Question: which of 12 crystals that contain manganese has a mean nearest-neighbour distance of 2.345 Å, within 0.020 Å? We calculate the mean nearest-neighbour distance with LDA in CP2K 2026.2, one candidate at a time. The mean atomic mass of every candidate is already known:

| candidate | structure | mean atomic mass (u) |
|---|---|---|
| MnTe | rock salt | 91.27 |
| MgMnTeSe | Pmm2 | 71.45 |
| Mn5HgTe4Se2 | P3m1 | 95.30 |
| CaMnZn | P4/nmm | 53.47 |
| MgMn3S4 | P-4m2 | 39.67 |
| MnI2 | P4/mmm | 102.91 |
| MnBi2Te2Se2 | R-3m | 126.58 |
| Mn2TeSe | P4mm | 79.11 |
| MnZnSe2 | Cm | 69.56 |
| MnSbSe2I | C2/m | 92.31 |
| MnBN2 | P-6m2 | 23.44 |
| Mn2AsP | P-6m2 | 53.94 |

Earlier results on crystals that contain manganese link the two properties. Where the mean atomic mass is higher, the mean nearest-neighbour distance is mostly larger as well, and this guides which candidate to try. Mn5HgTe4Se2 first. Its mean nearest-neighbour distance is 2.590 Å. Since that is too high, we pick a crystal with a lower mean atomic mass, namely MgMnTeSe at 71.45 u. It gives 2.543 Å. Above target. Next is Mn2AsP, with a lower mean atomic mass of 53.94 u. Result: 2.352 Å. This is the crystal that was sought, with a value matching 2.345 Å.